The surface energy of NiPd (WC type) is to be brought to 1.531 J/m², within 0.004 J/m², by choosing the thickness of a film with (11-20) faces. Calculations use PBE in VASP 6.6.1. Only the settings 4.1, 5.4, 6.8 and 8.1 Å are available for calculation.

A first calculation at 5.4 Å gives 1.589 J/m². The value lies too high. To find which way to go, the next run is at 4.1 Å, and it gives 1.643 J/m².

This step went the wrong way. At 6.8 Å, on the opposite side, the result is 1.543 J/m². The last step went the right way but not far enough. The next run, further on at 8.1 Å, gives 1.532 J/m². The target is met within the tolerance. The search ends with this run.

The table below summarizes the runs described above in their original sequence.

| thickness (Å) | surface energy (J/m²) |
|---|---|
| 5.4 | 1.589 |
| 4.1 | 1.643 |
| 6.8 | 1.543 |
| 8.1 | 1.532 |